The question is at which biaxial strain in the (0001) plane the in-plane stress of Li2TaNbO6 (R3) reaches 1.61 GPa, within 0.40 GPa. We answer it with SevenNet-0 calculations in SevenNet 0.13.0. Only the settings -2, -1, +1 and +2 % can be used here, so any value in between has to be judged from these runs.

Starting at −2 %, we obtain −4.06 GPa. The current value is too low, and more stretching needs more tensile stress. This points to −1 % as the next setting. The run gives −1.95 GPa. A straight line through the last two runs reaches the target at about +0.7 %. The nearest available setting is +1 %, which gives 1.82 GPa. This is acceptably close to the target of 1.61 GPa, so the search is complete.